We asked at which pressure the density of Sr2ZrTiO6 (P4/mmm) reaches 5.218 g/cm³, to within 0.008 g/cm³, and answered this with rigid-ion Morse calculations in LAMMPS 22 Jul 2025. The setting can take only the values 0, 2, 4 and 6 GPa, and no other values were available for the calculations.

A first run at 0 GPa gives 5.157 g/cm³. Our value is too low. We know that pressure raises the density, so the next setting to try is 2 GPa, and it yields 5.215 g/cm³. The result falls within the tolerance, which completes the search after two runs.